## Screening crystals of space group P4/mmm for a chosen value of longitudinal speed of sound

I want to find which of 12 crystals of space group P4/mmm has a longitudinal speed of sound of 3.7 km/s, within 0.2 km/s. I calculate the longitudinal speed of sound one candidate at a time with PET-MAD-S 1.6 in UPET. Below is the volume per atom of each candidate, taken from earlier calculations.

| candidate | volume per atom (Å³) |
|---|---|
| KWN2F | 13.17 |
| YAlN2 | 12.05 |
| RbNaF2 | 18.59 |
| GaBiN2 | 13.58 |
| Al2CuIr | 13.24 |
| Ba2VInO6 | 13.60 |
| InAuPd2 | 16.72 |
| WMoO6 | 13.65 |
| YGaN2 | 12.55 |
| YInN2 | 13.74 |
| CuAgCl2 | 19.11 |
| La2MgZn | 28.88 |

In earlier results for crystals of space group P4/mmm, the volume per atom and the longitudinal speed of sound mostly move in opposite directions, with a larger volume per atom usually meaning a lower longitudinal speed of sound. This guides my choice.

The first run, on WMoO6, gives 8.1 km/s. The result is too high. Next is La2MgZn, whose volume per atom is larger at 28.88 Å³, and it gives 3.2 km/s. The value falls short, so the next candidate is CuAgCl2, with the smaller volume per atom of 19.11 Å³. I get 3.4 km/s. That is too low, so I take a crystal with a smaller volume per atom: InAuPd2, with 16.72 Å³. It gives 3.8 km/s. That matches the target of 3.7 km/s, so the search ends here after four runs.